**Locating the wanted formation energy among crystals of four elements**

Among 12 crystals of four elements, the workflow seeks one with a formation energy within 0.10 eV/atom of -0.41 eV/atom, calculating the formation energy with r2SCAN in VASP for one candidate at a time. The mean nearest-neighbour distance of every candidate is known from earlier calculations and is listed below.

| candidate | mean nearest-neighbour distance (Å) |
|---|---|
| Zr2SiGeO8 (I-4) | 1.7903 |
| ZrHfNb2S8 (C2/m) | 2.4947 |
| PdSnTe2S2 (P2/m) | 2.6061 |
| SnPb2Te2S (P-3m1) | 3.0925 |
| Cd3HgTe2S2 (P3m1) | 2.6316 |
| Th2BiPTe2 (P-4m2) | 3.1808 |
| BaSrZr2O6 (Cmmm) | 2.2282 |
| Ti3VWC5 (R3m) | 2.1397 |
| Al6NiPt2Ru3 (Cmmm) | 2.5530 |
| Ge4SnTe2Se3 (I4mm) | 2.6799 |
| KLaRu2O6 (I-42m) | 2.1010 |
| LaAl2BiO6 (R32) | 2.0116 |

The choice is guided by earlier results for crystals of four elements: a larger mean nearest-neighbour distance there mostly comes with a higher formation energy.

1. The search starts with BaSrZr2O6, whose formation energy comes out as -3.63 eV/atom.
2. Since the value is too low, the next candidate is SnPb2Te2S, whose mean nearest-neighbour distance is larger (3.0925 Å). Result: -0.48 eV/atom.

The crystal therefore meets the target -0.41 eV/atom, which completes the search.